Among 13 crystals of four elements, the aim was a minimum optical phonon frequency of 177.23 cm⁻¹ to within 4.00 cm⁻¹. Each candidate was calculated in turn with LDA in SIESTA. The bulk modulus of each candidate was known from earlier calculations:

```
candidate            bulk modulus (GPa)
MgCdHgS3 (P3m1)                      66
MgCdHgSe3 (P3m1)                     56
Ba2LiBrO6 (Fm-3m)                   108
Na2Li2SeS (R3m)                      36
Zr4CoIr3Sb4 (P-43m)                 176
LiAl2AgTe4 (I-4)                     42
SrCaSbI (Pmmm)                       36
ZrTiSe2S2 (P3m1)                     46
Al2CuAsS2 (I-4m2)                    88
HfMnIrGe (F-43m)                    226
GaInAsN (P3m1)                       96
BaNiAgP2 (I-4m2)                     69
Hf4CoIr3Sb4 (P-43m)                 185
```

Among crystals of four elements, earlier results had shown that the minimum optical phonon frequency was mostly higher where the bulk modulus was higher. We used this to pick candidates.

1. The first candidate was BaNiAgP2, with a minimum optical phonon frequency of 73.76 cm⁻¹.
2. This was too low, so the next candidate had a higher bulk modulus: Hf4CoIr3Sb4, at 185 GPa. It gave 94.32 cm⁻¹.
3. Since the result was too low, we chose HfMnIrGe, with a higher bulk modulus of 226 GPa. It gave 174.51 cm⁻¹.

This was the crystal the search had been looking for, found after three runs.